The question addressed by these PBE+D3(BJ) calculations in VASP is at which biaxial strain in the (0001) plane the density of ZrHfSe4 (P-3m1) equals 6.59 g/cm³, within a tolerance of 0.01 g/cm³. Only the settings 0, +0.75, +1.5 and +2.25 % were available for the runs.

The first run, at +2.25 %, gives 6.44 g/cm³.

At this point the result is too low. It is known that stretching a crystal usually lowers its density. This points the search toward +0.75 %, where the value is 6.59 g/cm³. The value is close enough to the target, and the search ends after two runs.